Which of these 9 crystals of four elements reaches a density of states near the Fermi level of 1.00 states/eV per atom within 0.03 states/eV per atom? Running them in turn with r2SCAN in Quantum ESPRESSO. Structures were relaxed beforehand with a different method, LDA. Candidates and their mean atomic mass, known in advance:

| candidate | structure | mean atomic mass (u) |
|---|---|---|
| Mn3AuIrMo3 | Pm | 105.23 |
| La2ScTiO6 | P4/mmm | 46.66 |
| TiNi2PdSi4 | Pm | 48.00 |
| TiCrCN | P4/mmm | 31.47 |
| HfVW2N2 | P4mm | 104.19 |
| CsKMoF6 | F-43m | 42.44 |
| Mn3PtIrMo3 | Pm | 105.00 |
| BaSrNb2O6 | P4/mmm | 50.68 |
| HfTiTaN3 | P3m1 | 74.89 |

We pick using a trend seen before in crystals of four elements. Those with a higher mean atomic mass mostly have a higher density of states near the Fermi level. The trend is not assumed beyond crystals of four elements. First calculation, TiCrCN: 0.22 states/eV per atom. Under target, so higher mean atomic mass next. Candidate HfVW2N2, mean atomic mass 104.19 u. Result: 0.40 states/eV per atom. This is below the target, so a crystal with a higher mean atomic mass is next: Mn3AuIrMo3, with 105.23 u. It gives 1.01 states/eV per atom. This is the one. We stop here.